Search over the biaxial strain in the (111) plane for Si3SnC4 (P-43m), target in-plane stress -2.2 GPa, tolerance 0.5 GPa. Method PBEsol, program VASP. Available settings for the runs: -1, -0.5, +0.5 and +1 %. No other values can be run.

Initial setting +0.5 %. Result: 2.4 GPa.

So far the value is too high. The next run uses -0.5 %, chosen because more stretching needs more tensile stress. It gives -2.5 GPa.

The target was -2.2 GPa, and this result is within tolerance. Done.

For exactly -2.2 GPa, interpolation gives about -0.439 %.